Finding the biaxial strain in the (0001) plane that gives TiMo3CN3 (P3m1) the wanted density

What we want is the biaxial strain in the (0001) plane at which TiMo3CN3 (P3m1) has a density of 8.24 g/cm³, give or take 0.02 g/cm³. To find it, we run vdW-DF-cx calculations in SIESTA. Before guessing, remember that the setting can only be -1.6, -0.8, 0, +0.8 and +1.6 %, because those are the runs we are able to do.

Our first run is at +0.8 %, and it returns 8.05 g/cm³. With the value too low, and given that stretching a crystal usually lowers its density, the next setting to try is 0 %. It gives 8.15 g/cm³.

A straight line through the last two runs hits the target at about -0.72 %. The nearest available setting is -0.8 %, and there we get 8.25 g/cm³. That is within the tolerance, so we stop.